Here it is shown how one of 13 crystals of two elements can be found with a maximum zone-centre phonon frequency without LO shift within 20.00 cm⁻¹ of 201.07 cm⁻¹. Each calculation is made with PET-OMat-S in UPET 0.3.1 and covers a single candidate.

For each candidate, the volume per atom has been calculated before. The values are as follows.

```
candidate,volume per atom (Å³)
Fe3Ge (Cu3Au type),11.99
Si5Sn2 (R3m),24.48
Co2Ag (I4/mcm),14.63
Bi3Sb (Pm),35.59
TaCu (P4/nmm),15.34
Nb5Mo3 (R32),17.68
In6Se7 (P2_1/m),27.20
CoN (zinc blende),9.59
WSi2 (P4/mmm),16.06
NaGe5 (P-42_1m),21.66
Si5C (P31m),16.48
PbBi3 (Cm),35.59
SiGe11 (Cm),23.60
```

Earlier results for crystals of two elements show that those with a larger volume per atom mostly have a lower maximum zone-centre phonon frequency without LO shift. This is used to guide the choice of the next candidate.

1. To begin with, the maximum zone-centre phonon frequency without LO shift of Bi3Sb is calculated. It is 128.58 cm⁻¹.
2. The value is too low. The next candidate is therefore In6Se7, whose volume per atom of 27.20 Å³ is smaller, and 202.98 cm⁻¹ is found for it.

The crystal that was sought has thus been found.